We search for the biaxial strain in the (010) plane that brings the mean nearest-neighbour distance of Si3Sn (Fmm2) to 2.4035 Å within 0.0010 Å, using PBEsol in GPAW 26.7.0. The available runs cover -1.5, -0.75, 0, +0.75 and +1.5 % and no settings in between.

At +0.75 %, the first run yields 2.4215 Å. The current result is too high, and stretching a crystal usually moves its atoms apart. The search therefore tries -0.75 % next and obtains 2.4102 Å. A straight line through the last two runs reaches the target at about -1.64 %. The nearest available setting is -1.5 %, which gives 2.4039 Å. This lies within the tolerance around the target of 2.4035 Å, so the search stops after three runs.

For reference, the table lists each run described above in order of execution.

```
strain (%)  mean nearest-neighbour distance (Å)
0.75                                     2.4215
-0.75                                    2.4102
-1.5                                     2.4039
```